Calculations with PET-MAD-S 1.6+D3(BJ) in UPET, one candidate at a time, look for an estimated Vickers hardness of 6.3 GPa within 0.1 GPa among 13 crystals that contain arsenic.

Each candidate's formation energy is already known from earlier calculations:

```
candidate              formation energy (eV/atom)
Ga3In3Sb2As2P2 (Pmm2)                       -0.29
GaIn2As2P (P-4m2)                           -0.37
InAs (wurtzite)                             -0.36
Al4As3P (P-43m)                             -0.62
In6As5P (P3m1)                              -0.36
Al4SbAs3 (Amm2)                             -0.47
In3AsP2 (Cm)                                -0.35
AlGa2Sb2As (Imm2)                           -0.29
Al3SbAsP (Imm2)                             -0.46
Al2SbAs (P-4m2)                             -0.38
Ga6In6Sb9As2P (P1)                          -0.24
In4SbAsP2 (Pmm2)                            -0.29
Al3GaAs3P (R3m)                             -0.58
```

The search is guided by earlier results for crystals that contain arsenic: where the formation energy is higher, the estimated Vickers hardness is mostly lower.

Starting with Ga6In6Sb9As2P: estimated Vickers hardness 4.0 GPa.

Below the target, so a lower formation energy is tried next. Al3GaAs3P, at -0.58 eV/atom, gives 6.3 GPa.

This crystal is the one looked for, and the search ends here.